The aim here is to find the biaxial strain in the (001) plane at which Cs2YAgCl6 (Fm-3m) has a density of 4.042 g/cm³, to within 0.009 g/cm³. The runs were done with LDA in CP2K 2026.2. Calculations are available only at the following settings: -2, -1, 0, +1 and +2 %.

At 0 %, the starting point, the result is 3.998 g/cm³. The value so far is too low. Since stretching a crystal usually lowers its density, the next setting to try is -1 %, which gives 4.043 g/cm³. The search is finished: the result lies within the tolerance, reached in two runs.